# Workflow record: mean nearest-neighbour distance of LiAg3H4F8 (R-3m) controlled by pressure

This search looked for the pressure that brought the mean nearest-neighbour distance of LiAg3H4F8 (R-3m) to 1.4127 Å, with a tolerance of 0.0020 Å, using PBEsol in VASP. Calculations could be carried out only at 0, 1.5, 3 and 6 GPa.

Starting at 0 GPa, the calculated value was 1.4305 Å. The current value was too high, and pressure usually brings the atoms closer together. Accordingly, 1.5 GPa was chosen as the next setting. Its run gave 1.4204 Å. A straight line through the last two runs reached the target at about 2.6 GPa. The nearest setting available was 3 GPa, which gave 1.4120 Å. The tolerance was met at this point, and the search ended.